A screen of films with (11-20) faces for a target surface energy

The target is a surface energy of 0.390 J/m², within 0.090 J/m². The candidates are 10 films with (11-20) faces. One candidate at a time is calculated with PBE in GPAW.

Earlier calculations give the mean nearest-neighbour distance of each candidate. The table lists these values.

```
candidate         crystal structure   film  mean nearest-neighbour distance (Å)
MgCdSe2(11-20)                 P3m1  4.3 Å                               2.5441
GeSnSe2(11-20)                  R3m  4.1 Å                               2.6553
AlInSbAs(11-20)                 R3m  8.7 Å                               2.5955
Li2ICl(11-20)                  R-3m  6.0 Å                               2.5840
Na2TaNbO6(11-20)                R-3  5.5 Å                               1.9460
Y2C(11-20)                     R-3m  7.2 Å                               2.2914
TiNbC(11-20)                   P3m1  7.7 Å                               2.0790
Al3AsP2(11-20)                 P3m1  5.9 Å                               2.3755
ZrNbSiB(11-20)                  R3m  5.1 Å                               2.3633
WSiN2(11-20)                   P3m1  4.3 Å                               1.8452
```

Earlier results for films with (11-20) faces show a trend. Those with a larger mean nearest-neighbour distance mostly have a lower surface energy. This guides the choice of candidate.

The search starts with TiNbC(11-20). The result is 2.721 J/m².

The target is lower. Hence GeSnSe2(11-20) is tried, whose mean nearest-neighbour distance is larger at 2.6553 Å. Its value is 0.134 J/m².

If the last two results are joined by a straight line, the target corresponds to a mean nearest-neighbour distance of roughly 2.5983 Å. Among those not yet calculated, AlInSbAs(11-20) (2.5955 Å) is nearest, and the result is 0.350 J/m².

With this result the search is complete after three runs. This crystal is the answer.